### Finding a target minimum direct gap among crystals of two elements

Among 12 crystals of two elements, we look for one whose minimum direct gap is 1.23 eV, to within 0.20 eV. Each candidate is calculated separately with PBE+D4, using CP2K. All structures had first been relaxed with PBEsol, and the calculations were then done on those structures. We already know the mean atomic mass of each crystal, and the table gives these values.

| candidate | structure | mean atomic mass (u) |
|---|---|---|
| BP | wurtzite | 20.9 |
| GaAs | wurtzite | 72.3 |
| ZnS | R3m | 48.7 |
| Ga2O3 | Cmcm | 37.5 |
| MgH2 | rutile | 8.8 |
| ZnTe | P6_3mc | 96.5 |
| Na2S | Pnma | 26.0 |
| ZnS | P6_3mc | 48.7 |
| NaCl | rock salt | 29.2 |
| SiO2 | Pna2_1 | 20.0 |
| ZnS | zinc blende | 48.7 |
| SrO | rock salt | 51.8 |

For crystals of two elements, earlier results suggest a simple trend: the mean atomic mass and the minimum direct gap tend to move in opposite directions, so a higher mean atomic mass mostly means a smaller minimum direct gap. We let this trend guide the search.

The calculation for SiO2 comes first and gives 7.17 eV. The result is above the target. We therefore choose a candidate with a higher mean atomic mass, namely ZnTe at 96.5 u, and obtain 1.36 eV. Since this falls within the tolerance, this crystal is the answer, found after two runs.